**The share of Ti replaced by Nb at which Ti3Al5Co4 (Pm) reaches a chosen formation energy**

The task is to find the share of Ti replaced by Nb at which Ti3Al5Co4 (Pm) has a formation energy of -0.2483 eV/atom, to within 0.0070 eV/atom. The formation energy is calculated with PBEsol in the unnamed code. We are restricted to runs at 0, 33.3, 66.7 and 100 %.

A first run is made at 66.7 %, and it gives -0.3000 eV/atom.
Since the result is too low and one point alone does not give a direction, a second run follows at 100 %. The result is -0.2504 eV/atom.
This is within the tolerance of the target, so the search ends here.